The share of W replaced by Zr at which WMo2 (CdI2 type) reaches a target lattice parameter c

The question here is which share of W replaced by Zr gives WMo2 (CdI2 type) a lattice parameter c of 2.771 Å, within 0.001 Å. We calculate the lattice parameter c with PET-OMat-S, using UPET. For this question, the available settings are 0, 11.11, 16.67 and 25 %, and we cannot compute any values in between.

We start at 16.67 % and obtain 2.762 Å.

Because the result is too low and one run gives no direction, we add a run at 11.11 %, which yields 2.757 Å.

The last two runs suggest, by a straight line, that the target lies at about 26.7 %. We therefore run at 25 %, the closest available choice, and get 2.771 Å.

This meets the target of 2.771 Å within the tolerance, and the search finishes after three runs.